### Finding the biaxial strain in the (001) plane at which CuAu (P4/mmm) has a given volume per atom

Exercise: at which biaxial strain in the (001) plane does the volume per atom of CuAu (P4/mmm) reach 14.948 Å³, within 0.010 Å³? We answer this with calculations using PBE in the unnamed plane-wave code. The allowed settings are -2, -1, 0, +1 and +2 %. We cannot run a calculation at any other setting.

Start with 0 %. The calculation returns 15.003 Å³.

We have a value that is too high. It is known that stretching a crystal usually gives it more volume. This points to -1 % as the next setting. That run gives 14.946 Å³.

The target of 14.948 Å³ is reached within the tolerance. The search ends after two runs.

Between the runs, interpolation puts the exact value of 14.948 Å³ at about -0.96 %.